This entry searches 13 crystals of space group I-4m2 for a maximum zone-centre phonon frequency without LO shift of 374.7 cm⁻¹ within 30.0 cm⁻¹. Each candidate is calculated in turn with SevenNet-0 in SevenNet. The table lists the bulk modulus of every candidate, taken from earlier calculations.

```
candidate    bulk modulus (GPa)
GaIn4Sb3As2                  40
Al3As2P                      77
InNiAu2                     114
Al5AsP4                      84
HfSi2SnO8                   202
LuTaSiGeO8                  192
Si2Ge3Sn                     58
ZrNiRuSi2                   171
NiPtSi                      184
ScAl2N3                     186
YTaSiGeO8                   182
La3Si2N3O4                  177
ZrNbSi2O8                   188
```

Earlier results for crystals of space group I-4m2 show that those with a higher bulk modulus mostly have a higher maximum zone-centre phonon frequency without LO shift. This trend guides the choice of candidates, and it applies only to crystals of space group I-4m2. First candidate: La3Si2N3O4, giving 993.1 cm⁻¹. Above target, so a lower bulk modulus is needed. Si2Ge3Sn, at 58 GPa, gives 333.8 cm⁻¹. Drawing a straight line through the last two results gives a bulk modulus near 65 GPa. Al3As2P, with 77 GPa, is the closest left and gives 393.1 cm⁻¹. The search stops here, since this crystal meets the target. Total: three runs.